The pressure is varied for MnI2 (CdI2 type). The aim is a lattice parameter c of 6.283 Å, with a tolerance of 0.030 Å. VASP 6.6.1 computes each run with rev-vdW-DF2. Only the following settings can be computed: 0, 2, 4, 6 and 8 GPa.

At 0 GPa, the first run yields 6.775 Å. The value so far is too high. We know that pressure usually shortens the lattice parameters. The next setting is therefore 4 GPa. It gives 6.356 Å.

Right direction, too small a step. The next run goes further, to 6 GPa. It returns 6.263 Å. This is within the tolerance. The search ends. For exactly 6.283 Å, interpolation gives a setting of about 5.57 GPa.

All runs from the steps above are collected below in the order in which they were made.

```
pressure (GPa)  c (Å)
0               6.775
4               6.356
6               6.263
```